The goal is a density of 5.982 g/cm³ for ZnGeN2 (R3m), within 0.020 g/cm³, by adjusting the pressure. The runs below were done with PBEsol in VASP. Only the following settings can be run: 0, 3, 6 and 12 GPa.

The first calculation is at 3 GPa and yields 6.088 g/cm³. So far the result is too high, and because pressure raises the density, the search moves to 0 GPa. That run gives 5.981 g/cm³. That counts as a match for the target, and the search is finished after two runs.